**Strain along [001] under uniaxial stress needed for a given uniaxial stress in ZnSe (zinc blende)**

At what strain along [001] under uniaxial stress is the uniaxial stress of ZnSe (zinc blende) equal to -0.7 GPa, within 0.1 GPa? PET-OMat-S calculations in UPET give the answer. Runs are possible only at the following settings: -3, -1.5, +1.5 and +3 %.

At -3 % the result is -1.3 GPa. -1.5 % comes next, because more stretching needs more tensile stress and the value so far is too low. It gives -0.7 GPa. The result lies within the tolerance, so no further run is needed.